This memo tracks a search: for GeO2 (rutile), what biaxial strain in the (001) plane brings the density to 5.72 g/cm³ within 0.02 g/cm³? Each run uses PBE in CP2K. The choice is restricted to the settings we can actually run, which are -3, -1.5, 0, +1.5 and +3 %.

Our first run is at 0 %. It comes out at 5.86 g/cm³. So far the result is too high. We know that stretching a crystal usually lowers its density, so that points to +1.5 % as the next setting. It gives 5.73 g/cm³. That result is within the tolerance, which wraps up the search after two runs.